We want the biaxial strain in the (001) plane that brings the strain normal to the plane of AlP (zinc blende) to -0.510 %, with a tolerance of 0.100 %. To find it, we run calculations with GFN1-xTB in tblite at several settings. The available settings are limited to -1, -0.5, +0.5 and +1 %.

Run one is at +1 % and yields -0.983 %. The current value is too low, and a crystal that is stretched in a plane usually gets thinner across it. Both together point to -0.5 % as the next setting. Running it gives 0.504 %. Drawing a straight line through the last two points, we expect the target near +0.52 %. We run the closest setting, +0.5 %, and get -0.516 %. We are within the tolerance now, and the search stops.